The question is this. At which biaxial strain in the (001) plane does the band gap of ZrHfO4 (Pc) reach 3.97 eV, within 0.01 eV? Calculations with PBEsol in CP2K 2026.2 will answer it. The structures used here come from an earlier relaxation with r2SCAN. Only the settings -2.4, -1.6, -0.8 and 0 % can be computed. Values between them are not available.

A first calculation at 0 % yields 3.82 eV. The value from the first run is too low. That run used the outermost setting, so nothing lies further in that direction. We therefore turn to -0.8 %, and obtain 3.88 eV.

The step was in the right direction but too small. The next setting is -1.6 %. There the value is 3.94 eV. The direction was correct, yet the target was not reached. We continue to -2.4 %. The result is 3.97 eV. That value falls within the tolerance, and the search stops here.